# Search for a target minimum optical phonon frequency among crystals that contain gallium

From a set of 10 crystals that contain gallium, a crystal with a minimum optical phonon frequency of 32.93 cm⁻¹, within 2.00 cm⁻¹, is to be found. For this, LDA calculations in VASP are carried out on one candidate after another. The table below lists the volume per atom of each candidate, as obtained in earlier calculations.

| candidate | structure | volume per atom (Å³) |
|---|---|---|
| AlGaIn2O6 | P-6m2 | 11.0 |
| GaBSbP | P3m1 | 18.6 |
| ScAlGaInO6 | R3 | 10.3 |
| GaIn2Sb3 | Imm2 | 31.6 |
| AlGa4As3P2 | R3m | 21.2 |
| GaInAg2Te4 | Fmm2 | 30.5 |
| AlGaPN | P3m1 | 14.6 |
| AlGa3SbAs3 | Pmm2 | 23.6 |
| Al5GaSb3P3 | Cm | 24.2 |
| Al2Ga2InAs5 | Imm2 | 23.3 |

The choice of the next candidate is guided by earlier results for crystals that contain gallium, in which a larger volume per atom is mostly accompanied by a lower minimum optical phonon frequency. The first calculation concerns GaBSbP. Its minimum optical phonon frequency comes out at 75.50 cm⁻¹. Because the result lies above the target, the choice falls on a crystal with a larger volume per atom, namely GaInAg2Te4 (30.5 Å³). The calculated value is 34.01 cm⁻¹. The crystal thus meets the target of 32.93 cm⁻¹, and the search concludes.